The aim is to find the thickness of a film with (11-20) faces at which NaBiS2 (R-3m) has a minimum direct gap of 2.568 eV, within 0.050 eV. Method: PBE+D3(BJ) in VASP. Structures had been relaxed with PBEsol before these calculations. Calculations can be done at 4, 8, 12 and 16.1 Å and at no other setting.

The first run, at 16.1 Å, gives 1.563 eV. Starting at the extreme setting left a value that is too low. Every remaining setting lies on one side. The next run uses 8 Å and gives 2.005 eV. The step helped but not enough. Going further, to 4 Å, gives 2.588 eV. That result is close enough to 2.568 eV. The search stops after three runs.